For AlIn2SbAs2 (P3m1), we look for the pressure at which the lattice parameter a comes to 4.2375 Å, within 0.0070 Å. Each run is a calculation with SevenNet-0 in SevenNet. Calculations are available only at the following settings: 0, 2, 4 and 6 GPa.

The first run, at 0 GPa, gives 4.3412 Å. The value so far is too high. Since pressure usually shortens the lattice parameters, the next setting should lie on the side this indicates, so we try 2 GPa. It gives 4.2820 Å. A straight line through the last two runs reaches the target at about 3.5 GPa. The nearest available setting is 4 GPa, which gives 4.2343 Å. That is close enough to 4.2375 Å, and the search stops after three runs.